Lattice parameter a of CsInSO (Pmm2) as a function of pressure

This section searches for the pressure that gives CsInSO (Pmm2) a lattice parameter a of 3.61 Å, with a tolerance of 0.01 Å. All runs use PBE, as implemented in Quantum ESPRESSO 7.5. The available settings are limited to 0, 1.5, 3 and 4.5 GPa.

A first calculation at 4.5 GPa gives 3.54 Å. It is known that pressure usually shortens the lattice parameters. With the value so far too low, the search moves to 1.5 GPa, which yields 3.61 Å. This run is within the tolerance, and the search concludes after two runs.